9 crystals of two elements are candidates. Target Young's modulus: 184.26 GPa, within 10.00 GPa. Each is calculated in turn with MACE-MPA-0 in MACE 0.3.16. From earlier calculations, the candidates have the following volumes per atom.

```
candidate   structure  volume per atom (Å³)
TaPt3      Cu3Au type                 15.86
ScNi3      Cu3Au type                 12.79
NbW5             Cmmm                 16.35
MgGa3      Cu3Au type                 18.69
Mo3Sb2           R-3m                 19.21
LaSc3      Cu3Au type                 27.69
CoSi            P2_13                 10.74
VN          rock salt                  8.43
FeRu        CsCl type                 13.02
```

The choice is guided by earlier results for crystals of two elements: where the volume per atom is larger, the Young's modulus is mostly lower.

Run 1 is Mo3Sb2, with Young's modulus at 83.37 GPa. The value lies below the target, and a candidate with a smaller volume per atom is taken: ScNi3 (12.79 Å³), which gives 186.02 GPa. This is the crystal sought, found after two runs.